The aim is to determine the strain along [001] under uniaxial stress for which YGaIn2N4 (Pm) attains a transverse strain of 0.3 %, within a tolerance of 0.1 %. The calculations are carried out in SIESTA 5.4.2 with PBEsol. Calculations are available only at the following settings: -2, -1, +1 and +2 %.

The search begins at +2 %, where the result is -0.8 %. So far the result is too low. It is known that a crystal that is stretched in one direction usually shrinks across it. The search therefore moves to +1 %, which yields -0.4 %. A linear estimate based on the last two results places the target near -0.7 %. The closest setting that can be used is -1 %, and it yields 0.4 %. With this result inside the tolerance, the search is complete after three runs.